Which of 11 antimony-doped crystals has a maximum gap near the Fermi level of 0.99 eV, within 0.07 eV? Each candidate is calculated in turn. The calculations use r2SCAN in VASP 6.6.1. The table below shows the change in volume per atom for each candidate. These values come from earlier calculations.

| candidate | crystal structure | defect | change in volume (%) |
|---|---|---|---|
| Ge4Te3Se | Pm | Sb-doped, cell of 32 atoms | 0.37 |
| Ga3InAs4 | P3m1 | Sb-doped, cell of 48 atoms | 0.98 |
| CdAs2 | I4_122 | Sb-doped, cell of 24 atoms | 1.52 |
| Cd4Te3Se | R3m | Sb-doped, cell of 32 atoms | 1.00 |
| BaMg2Bi2 | P-3m1 | Sb-doped, cell of 30 atoms | -0.42 |
| CdSe | zinc blende | Sb-doped, cell of 32 atoms | 2.35 |
| Si3Ge2 | Imm2 | Sb-doped, cell of 30 atoms | 1.35 |
| Al2GaAs3 | P3m1 | Sb-doped, cell of 24 atoms | 2.10 |
| AlAs | wurtzite | Sb-doped, cell of 48 atoms | 1.10 |
| MgSiN2 | I-42d | Sb-doped, cell of 40 atoms | 2.76 |
| In2Si2O7 | Fd-3m | Sb-doped, cell of 44 atoms | 4.17 |

Among antimony-doped crystals, a larger change in volume per atom mostly goes with a larger maximum gap near the Fermi level. Earlier results show this. The choice of candidate follows from it. Sb-doped Ga3InAs4 is calculated first. Its maximum gap near the Fermi level is 0.27 eV. The value falls short. A larger change in volume per atom should help. Sb-doped CdSe has 2.35 % and gives 1.04 eV. This is the crystal sought. The search is complete.